The aim is to find the biaxial strain in the (110) plane for which AlAgSe2 (I-42d) has a strain normal to the plane of -2.765 %, with a tolerance of 0.300 %. Each run is a calculation with PET-MAD-S 1.6 in UPET. Keep in mind that runs exist for -3, -1.5, +1.5 and +3 % only.

We start at -3 %, which gives 3.031 %. We know that a crystal that is stretched in a plane usually gets thinner across it. With the value too high, the next run uses +1.5 % and gives -1.352 %. A linear estimate from the last two runs puts the target near +3.0 %. We use the closest available setting, +3 %, and get -2.659 %. That is close enough to the target of -2.765 %, and the search ends after three runs.